This entry searches for the biaxial strain in the (001) plane at which the mean nearest-neighbour distance of Cs2AgBiBr6 (Fm-3m) is 3.0380 Å, allowing 0.0030 Å. PET-MAD-S 1.6 calculations in UPET supply the values. The calculations can be set up at -2.4, -1.6, -0.8 and 0 %, and at no other settings.

Starting at 0 %, the calculation gives 3.0550 Å. So far the result is too high. It is known that stretching a crystal usually moves its atoms apart. That points to -0.8 % as the next setting, and it gives 3.0371 Å. That is close enough to the target of 3.0380 Å, and the search stops after two runs.